The aim was an onset of strong absorption of 2.663 eV for Bi2TeO6 (Cmce), within 0.010 eV, by adjusting the pressure. All runs were PBEsol calculations in VASP. We can run at 0, 3, 6 and 9 GPa, but not at anything in between or beyond those.

To begin with I did a run at 3 GPa and got 2.641 eV. Too low, then, though from one point there's no telling which way to go. I therefore did a second run at 9 GPa, which came out at 2.751 eV. The runs at 3 GPa and 9 GPa lie on either side of the target. A run at 6 GPa, between the two, gave 2.692 eV. So the search ends without a match. The target, 2.663 eV, falls between the results for the neighbouring settings 3 GPa and 6 GPa, and neither is within the tolerance. The closest result is 2.641 eV, for 3 GPa. On a straight line between the two, the target would be met at about 4.3 GPa.

The table below gathers all of those runs, in the order they were made.

| pressure (GPa) | onset of absorption above 10 per μm (eV) |
|---|---|
| 3 | 2.641 |
| 9 | 2.751 |
| 6 | 2.692 |